Target for this search: a surface energy of 1.290 J/m², within 0.050 J/m², among 12 films with (001) faces. The candidates are calculated one by one with MACE-MPA-0+D3(BJ) in MACE 0.3.16.

The mean nearest-neighbour distance of each candidate is known from earlier calculations and is listed below.

```
candidate      crystal structure    film  mean nearest-neighbour distance (Å)
CdBiS2Cl(001)               Pnma  18.8 Å                                2.602
TaInO4(001)                 P2/c  10.3 Å                                1.956
SiGeN2O(001)                P2_1  19.2 Å                                1.703
CaO(001)               rock salt  14.2 Å                                2.371
CaMgO4(001)               P2_1/c  10.3 Å                                1.733
SiGeO4(001)               P2_1/c   9.4 Å                                1.743
Cd2P3I(001)                 C2/c  11.1 Å                                2.481
ZnSn2O5(001)                Cmcm   5.1 Å                                1.988
PtI2(001)                 P2_1/c  10.0 Å                                2.616
MgTi2O5(001)                Cmcm  10.1 Å                                1.852
AgCl(001)              rock salt  16.8 Å                                2.754
ScInN2(001)             I4_1/amd   9.1 Å                                2.208
```

Earlier results for films with (001) faces show that those with a larger mean nearest-neighbour distance mostly have a lower surface energy. This trend guides the choice of candidates here.

Starting with CdBiS2Cl(001), the result was 0.588 J/m².

The result falls short of the target. The next candidate is therefore ZnSn2O5(001), whose mean nearest-neighbour distance is smaller at 1.988 Å. Its result was 1.853 J/m².

A linear estimate from the last two results placed the target at a mean nearest-neighbour distance of about 2.261 Å. The nearest candidate left was ScInN2(001) (2.208 Å), which gave 1.500 J/m².

Drawing a straight line through the previous two results pointed to a mean nearest-neighbour distance of about 2.339 Å. Among those left, CaO(001) (2.371 Å) was closest. Its result was 1.030 J/m².

After four runs, no crystal meeting the condition has been found. The results and the search rule together place the mean nearest-neighbour distance of the wanted crystal between 2.208 Å and 2.371 Å, a range that no remaining candidate occupies. Nearest to the target of 1.290 J/m² was ScInN2(001), with 1.500 J/m².